The aim is to find, among 12 crystals of space group I-4m2 that contain selenium, one whose minimum direct gap is 2.94 eV within 0.06 eV. Candidates are done one at a time, with HSE06@PBE in GPAW. The structures were not relaxed with the method used here. They were relaxed with PBEsol first.

Known beforehand is the mean atomic mass of every candidate:

| candidate | mean atomic mass (u) |
|---|---|
| MgZn2Se3 | 65 |
| Mg3TeSe2 | 60 |
| Zn2HgSe2S | 87 |
| Zn2HgTe2Se | 111 |
| Mg2HgSe2S | 73 |
| Zn2CdTe2Se | 96 |
| Mg3Se2S | 44 |
| MgZn2Se2S | 58 |
| Zn3TeSe2 | 80 |
| Zn2PbSeS2 | 80 |
| Zn2CdSeS2 | 64 |
| Zn2CdSe2S | 72 |

In crystals of space group I-4m2 that contain selenium, mean atomic mass and minimum direct gap mostly move in opposite directions, according to earlier results. So a higher mean atomic mass points to a smaller minimum direct gap. This guides the choice.

The first calculation, for MgZn2Se3, gives 2.67 eV.

The result lies below the target. Next is MgZn2Se2S, with a lower mean atomic mass of 58 u. It gives 2.99 eV.

This crystal matches the target. The search ends after two runs.